The aim is to find the pressure that brings the lattice parameter a of Cr2Al (I4/mmm) to 2.9142 Å within 0.0010 Å. We calculate this with PBEsol in the unnamed code. We compute this quantity only at 0, 2, 4 and 6 GPa.

The first run, at 6 GPa, gives 2.8978 Å.

The value so far is too low. Since pressure usually shortens the lattice parameters, the next run uses 2 GPa, which gives 2.9136 Å. This result lies within the tolerance, and the search ends.